The biaxial strain in the (001) plane is sought at which the volume per atom of Si7Ge (P-43m) comes to 20.77 Å³, to within 0.03 Å³. Runs use PET-OMat-S with UPET. The answer is limited to the computed settings, which are -2.25, -1.5, -0.75 and 0 %.

A first calculation at -1.5 % yields 20.37 Å³. So far the value is too low. It is known that stretching a crystal usually gives it more volume. Accordingly -0.75 % is tried next and yields 20.58 Å³. The last two results, joined by a straight line, point to about -0.07 %. At 0 %, the nearest setting, the result is 20.77 Å³. The result lies within the tolerance, and the search stops here.